We want to find the biaxial strain in the (0001) plane at which GaBO3 (R-3c) has a density of 4.666 g/cm³, give or take 0.010 g/cm³. The runs use MACE-MPA-0 in MACE. For this question the available settings are 0, +1, +2 and +3 %. Intermediate values cannot be run.

The search begins at +1 %, with a result of 4.696 g/cm³.

The result so far is too high, and stretching a crystal usually lowers its density. On that basis the search continues with +2 %, which returns 4.633 g/cm³.

The search ends without a match. The target of 4.666 g/cm³ falls between the results for +1 % and +2 %, which are neighbours among the available settings, yet both miss it by more than the tolerance. Of the two, +1 % comes closest at 4.696 g/cm³. Interpolating linearly, the target would be reached at about +1.5 %.